# How the volume per atom of CdTe (zinc blende) responds to biaxial strain in the (001) plane

The aim is to find the biaxial strain in the (001) plane at which the volume per atom of CdTe (zinc blende) reaches 34.67 Å³, within 0.03 Å³. Calculations with r2SCAN+D3(BJ) in GPAW answer this. Calculations could be carried out at -1.5, -0.75, 0, +0.75 and +1.5 % and at no other settings.

At +0.75 %, the calculation yields 34.53 Å³. The value obtained so far is too low. Since stretching a crystal usually gives it more volume, the search moves to +1.5 %. This run gives 34.67 Å³. The result is within the tolerance. No further runs are needed.